The Young's modulus across crystals of three elements and the search for a chosen value

The aim is to identify, among 15 crystals of three elements, one with a Young's modulus of 43.08 GPa within 10.00 GPa, and to this end the candidates are calculated one at a time with GFN1-xTB in tblite.

As a starting point, the table below collects the mean nearest-neighbour distance of each candidate, as obtained in earlier calculations.

| candidate | structure | mean nearest-neighbour distance (Å) |
|---|---|---|
| Si5Ge2Pb | R3m | 2.46 |
| Si5GeN8 | R-3m | 1.85 |
| Cu2IBr | Pmc2_1 | 2.58 |
| Si4PbC5 | I-4 | 1.96 |
| AlGa2As3 | Pm | 2.45 |
| NaAg3I4 | P-43m | 2.87 |
| Ag3IBr2 | P-3m1 | 2.97 |
| Ga2In3P5 | R3m | 2.49 |
| Si7PbC8 | F-43m | 1.95 |
| Al6AsP5 | Pmm2 | 2.39 |
| Ti5C2N3 | C2/m | 2.08 |
| Si4Ge5Sn | I-4 | 2.47 |
| Al2GaP3 | Imm2 | 2.40 |
| Al5SbP4 | I-4 | 2.39 |
| B4P3N | Pmm2 | 1.80 |

Previous results for crystals of three elements suggest an opposing trend: where the mean nearest-neighbour distance is larger, the Young's modulus is mostly lower, and the search draws on this.

The first crystal calculated is Al2GaP3, which gives 93.44 GPa. The result is too high, so a candidate with a larger mean nearest-neighbour distance is needed, and Ga2In3P5, at 2.49 Å, gives 79.92 GPa. A linear estimate based on the last two results suggests a mean nearest-neighbour distance of about 2.74 Å. Of the remaining crystals, NaAg3I4 (2.87 Å) lies nearest to this, and its result is 19.34 GPa. A straight line through the last two results puts the target at a mean nearest-neighbour distance of about 2.72 Å. Among the remaining candidates, Cu2IBr comes nearest, with 2.58 Å, and it gives 39.17 GPa. This crystal thus meets the target of 43.08 GPa, which concludes the search.